At which strain along [0001] under uniaxial stress does the density of states near the Fermi level of NiPt (WC type) reach 1.77 states/eV per atom, within 0.01 states/eV per atom? I answered this with LDA calculations in VASP. Runs are possible at 0, +1.2, +2.4 and +3.6 % and at no other settings.

First run: 0 %, result 1.70 states/eV per atom. The next run uses +1.2 % and gives 1.74 states/eV per atom. I chose it because the first run, made at the extreme setting, gave a result that was too low, so only settings on one side were left. A straight line through the last two runs reaches the target at about +2.1 %. The nearest setting available is +2.4 %, which gives 1.77 states/eV per atom. This lies within the tolerance, which ends the search after three runs.

The table below lists every run from this page in the order they were done.

```
strain (%)  DOS within 0.2 eV of the Fermi level (states/eV per atom)
0                                                                1.70
1.2                                                              1.74
2.4                                                              1.77
```